For Bi4PClO4 (C2/m), the biaxial strain in the (001) plane giving a mean nearest-neighbour distance of 2.4045 Å, within 0.0010 Å, was sought. The runs used PBE in VASP 6.6.1. Runs were available for -3, -2, -1 and 0 %, and only for these.

A first run was made at -1 %. It gave 2.3984 Å. The value so far was too low. Because stretching a crystal usually moves its atoms apart, the next run used 0 %, which gave 2.4049 Å. With this the target of 2.4045 Å was met within the tolerance, and the search stopped. By interpolating between the runs, the setting for exactly 2.4045 Å was estimated at about -0.06 %.